We look for a crystal with a density of 7.28 g/cm³, within 0.10 g/cm³, among 15 crystals of space group I-42d. Candidates are calculated one at a time with PET-OMAD-S+D3(BJ), using UPET 0.3.1.

The table below lists the mean atomic mass of each candidate, which is already known.

<table>
<tr><th>candidate</th><th>mean atomic mass (u)</th></tr>
<tr><td>ZnGeSb2</td><td>95.4</td></tr>
<tr><td>MgCdSe2</td><td>73.7</td></tr>
<tr><td>MgCdS2</td><td>50.2</td></tr>
<tr><td>Be2SeS</td><td>32.3</td></tr>
<tr><td>ZnSnAs2</td><td>83.5</td></tr>
<tr><td>GaInP2</td><td>61.6</td></tr>
<tr><td>GaAlSb2</td><td>85.1</td></tr>
<tr><td>CdSiAs2</td><td>72.6</td></tr>
<tr><td>MgPbP2</td><td>73.4</td></tr>
<tr><td>CdSiP2</td><td>50.6</td></tr>
<tr><td>CdSiBi2</td><td>139.6</td></tr>
<tr><td>ZnGeP2</td><td>50.0</td></tr>
<tr><td>Ge2SiN4</td><td>32.8</td></tr>
<tr><td>Hf2GeN4</td><td>69.4</td></tr>
<tr><td>MgGeN2</td><td>31.2</td></tr>
</table>

Among crystals of space group I-42d, a higher mean atomic mass has mostly gone together with a higher density in earlier results, and the search uses this to choose the next candidate.

1. The search begins with MgCdS2. Its density is 3.64 g/cm³.
2. This is too low, so the next candidate has a higher mean atomic mass: ZnGeSb2, whose mean atomic mass is 95.4 u. It gives 5.85 g/cm³.
3. That is too low. A candidate with a higher mean atomic mass is needed, so CdSiBi2 (139.6 u) comes next and gives 7.30 g/cm³.

This crystal meets the requirement, and the search ends here.